Tuning the volume per atom of Mo4Se3S5 (Pm) by share of Se replaced by Te

Goal: a volume per atom of 19.236 Å³ for Mo4Se3S5 (Pm), within 0.080 Å³, set by share of Se replaced by Te. All runs are PBE+D3(BJ) calculations in VASP 6.6.1. The available settings are limited to 0, 33.3, 66.7 and 100 %. No other values can be run.

At 100 %, the result is 19.843 Å³. The first run already used a setting at the end of the range, and its value came out too high. That leaves only the settings on one side of it, so the next run uses 66.7 %. It gives 19.265 Å³. With this result inside the tolerance, the search ends. It took two runs.